The uniaxial stress of ZnSn3O4 (I4mm) depends on the strain along [001] under uniaxial stress. Using PBE+U+D3(BJ)-ATM in the unnamed code, we search for the setting that brings it to −0.30 GPa, within 0.06 GPa. The setup permits calculations at -2, -1, +1 and +2 %, and no other values can be chosen.

At +1 %, the calculation yields 0.30 GPa. Because the current value is too high and more stretching needs more tensile stress, the setting is moved accordingly. The run at −1 % gives −0.33 GPa. This agrees with the target of −0.30 GPa within the tolerance, which concludes the search after two runs.